**Finding the strain along [010] under uniaxial stress that gives CoNi2Si6 (Immm) a chosen uniaxial stress**

Sought: the strain along [010] under uniaxial stress at which CoNi2Si6 (Immm) has a uniaxial stress of 2.46 GPa, within 0.30 GPa. Calculations with PBEsol in the unnamed code. Of all settings, only -2, -1, +1 and +2 % can be used for runs.

Starting at -1 %, the result is -1.33 GPa. As more stretching needs more tensile stress, a value that is too low points to +1 %. That run gives 1.20 GPa. A straight line through the last two results points to about +2.0 %. The nearest setting, +2 %, gives 2.49 GPa. That matches 2.46 GPa within tolerance, and the search stops here, after three runs.